This search looks among 9 crystals that contain zinc for a volume per atom of 20.60 Å³ within 0.30 Å³. Each candidate is calculated in turn with PBEsol+U in VASP.

Known values of mean atomic mass for the candidates are collected below.

```
candidate,structure,mean atomic mass (u)
Mg2ZnHgTe4,I-42m,103.1
ZnSiSbAs,I2_12_12_1,72.5
Sr2ZnTeO6,Fm-3m,46.4
SrZnCdAs2,P3m1,83.1
ZnSnAsP,I2_12_12_1,72.5
ZnCd2Br4F2,Immm,72.0
TiZnSb2S6,R3,54.9
MgZnAlCuTe4,I-4,86.3
ZnAu2SiSe2S2,C2,88.7
```

Guiding the choice is a rule from earlier results for crystals that contain zinc: a higher mean atomic mass mostly comes with a larger volume per atom.

The search begins with ZnSiSbAs, which gives 24.09 Å³. Too high. Next is TiZnSb2S6, whose mean atomic mass of 54.9 u is lower, with a result of 20.79 Å³. Being within the tolerance, this crystal concludes the search.